Search over biaxial strain in the (0001) plane for a prescribed volume per atom in SiC (wurtzite)

Target: a volume per atom of 10.67 Å³ (tolerance 0.03 Å³) for SiC (wurtzite), adjusted through the biaxial strain in the (0001) plane. Method: PBEsol+D3(BJ), SIESTA 5.4.2. Calculations are available only at 0, +1, +2 and +3 %.

The initial calculation at +1 % yields 10.48 Å³. It is known that stretching a crystal usually gives it more volume. As the value so far is too low, the next run used +2 % and yielded 10.67 Å³. The deviation from the target of 10.67 Å³ is within the tolerance, and the search ends after two runs.